The question is at which strain along [001] under uniaxial stress the volume per atom of TaWSe4 (C2/m) reaches 20.618 Å³, within 0.020 Å³. It is answered by PBE+D3(BJ) calculations in GPAW. Runs can be performed at the following settings only: 0, +1, +2 and +3 %.

A first run at 0 % gives 20.489 Å³. Because stretching a crystal usually gives it more volume, a value that is too low indicates on which side the next setting should lie. The setting +2 % was taken and yielded 20.759 Å³.

From a straight line through the last two results, the target is expected near +1.0 %. The run is made at +1 % and gives 20.623 Å³. This result is accepted, as it falls within the tolerance of the target. The search required three runs.